Calculations with Stillinger-Weber in LAMMPS are used to find at which pressure the maximum zone-centre phonon frequency without LO shift of CdHgSeS (R3m) comes to 361 cm⁻¹, within 1 cm⁻¹. The available settings are 0, 1, 2 and 4 GPa. No other settings can be run.

At 0 GPa, the first run gives 357 cm⁻¹. The starting setting was at the edge of the range, and its value is too low. So the search can only move one way. Next is 2 GPa, with a result of 367 cm⁻¹. Drawing a straight line through the last two results gives about 0.8 GPa. At 1 GPa, the nearest setting, the result is 362 cm⁻¹. This is within the tolerance, so the search ends.

The following table gives every run in sequence.

| pressure (GPa) | max. phonon at Γ, no LO shift (cm⁻¹) |
|---|---|
| 0 | 357 |
| 2 | 367 |
| 1 | 362 |